Which of 8 crystals of space group R3m has a mean nearest-neighbour distance of 2.087 Å, within 0.020 Å? To answer this, the mean nearest-neighbour distance is calculated for one candidate at a time with r2SCAN in VASP. The table below gives the known mean atomic mass of each candidate.

| candidate | mean atomic mass (u) |
|---|---|
| NbSi4C5 | 27 |
| Si3Ge3Pb2C2 | 74 |
| Ga7Sb3P4 | 70 |
| AlB4As4N | 38 |
| Cd2SnPb2S5 | 92 |
| Zn3Hg2Se4S | 95 |
| NbMoSiC | 57 |
| Si3GeSn2C4 | 44 |

For crystals of space group R3m, previous results indicate that the mean atomic mass and the mean nearest-neighbour distance tend to rise together, a higher mean atomic mass mostly accompanying a larger mean nearest-neighbour distance. The next candidate is chosen with this in mind.

The first candidate is Zn3Hg2Se4S, with a mean nearest-neighbour distance of 2.457 Å. The value is too high. A crystal with a lower mean atomic mass is taken next, Ga7Sb3P4 (70 u), and gives 2.429 Å. The result is above the target, which points to a crystal with a lower mean atomic mass. Si3GeSn2C4, whose mean atomic mass is 44 u, gives 2.010 Å. On a straight line through the two latest results, the target corresponds to a mean atomic mass of about 49 u. Among the remaining candidates NbMoSiC is nearest, with 57 u. Its value is 2.273 Å. The search ends here without a result. By the rule applied and the data gathered, the mean atomic mass of the wanted crystal ought to lie between 44 u and 57 u. No remaining candidate has a value in this window. The closest approach was 2.010 Å, for Si3GeSn2C4.